This search runs through 9 crystals with the rock-salt structure one by one. It stops at a lattice parameter a of 5.52 Å, within 0.05 Å. All calculations use PET-OMat-S in UPET 0.3.1.

For every candidate, the mean atomic mass is already known:

```
candidate,mean atomic mass (u)
CuS,47.80
BeO,12.51
LiI,66.92
DyAs,118.71
SnTe,123.16
NdSe,111.61
MgTe,75.95
ScSe,61.96
TbS,95.50
```

Among crystals with the rock-salt structure, a higher mean atomic mass mostly goes with a larger lattice parameter a. Earlier results show this. The choice of candidate follows it.

First up: BeO, with a calculated lattice parameter a of 3.66 Å. This undershoots. The search turns to TbS, whose mean atomic mass is higher at 95.50 u. The result is 5.55 Å. This is the crystal sought. The search ends.